**Dependence of the volume per atom of Zr2Hf3Ti2Si5 (C2) on pressure**

The question was at which pressure the volume per atom of Zr2Hf3Ti2Si5 (C2) comes to 17.070 Å³, within 0.050 Å³. We answered it with PET-MAD-S 1.6 calculations in UPET. Calculations are available only at 0, 1.5, 3, 4.5 and 6 GPa.

The initial run at 1.5 GPa resulted in 17.500 Å³. So far the result is too high. It is known that pressure lowers the volume per atom. The search therefore moves to 3 GPa. There the value is 17.268 Å³. A linear estimate from the last two runs places the target near 4.3 GPa. We used the nearest available setting, 4.5 GPa, and obtained 17.049 Å³. This meets the tolerance. In total, the search required three runs.